Using SevenNet-0 in SevenNet 0.13.0, we calculate the maximum zone-centre phonon frequency without LO shift of candidates from a set of 12 crystals that contain tantalum, one at a time, until one lies within 20.0 cm⁻¹ of 370.7 cm⁻¹. For each candidate, the volume per atom is known from previous calculations:

| candidate | structure | volume per atom (Å³) |
|---|---|---|
| TaMo3C4 | Pm-3m | 10.703 |
| Ba3Hf2TaO9 | P4/mmm | 14.622 |
| Sr2HfTaO6 | I4/m | 13.714 |
| TaN | WC type | 10.947 |
| TaNbAs2P2 | Cm | 17.501 |
| Ta2WSi6 | C222 | 14.334 |
| TaWMoP3 | P3m1 | 15.012 |
| HfTa3C4 | Pm-3m | 11.504 |
| TiTa7 | P2/m | 18.157 |
| BaSrTa2O6 | Fm-3m | 13.819 |
| TaWCN | P3m1 | 10.928 |
| TaW2Mo | F-43m | 16.537 |

We can use a trend from earlier results here. For crystals that contain tantalum, those with a larger volume per atom mostly have a lower maximum zone-centre phonon frequency without LO shift.

Our first candidate, BaSrTa2O6, gives a maximum zone-centre phonon frequency without LO shift of 750.9 cm⁻¹. Since the result is too high, the next candidate should have a larger volume per atom. We take TiTa7 (18.157 Å³) and get 151.2 cm⁻¹. From a straight line through the last two results, the target should sit at a volume per atom of about 16.569 Å³. TaW2Mo, with 16.537 Å³, is the nearest remaining candidate and gives 133.1 cm⁻¹. The result for TaW2Mo breaks the rule of thumb, a reminder that the volume per atom is not the only factor. The search continues. Since the result is too low, the next candidate should have a smaller volume per atom. We take Ta2WSi6 (14.334 Å³) and get 375.6 cm⁻¹. Ta2WSi6, with 375.6 cm⁻¹, meets the target of 370.7 cm⁻¹. That took four runs.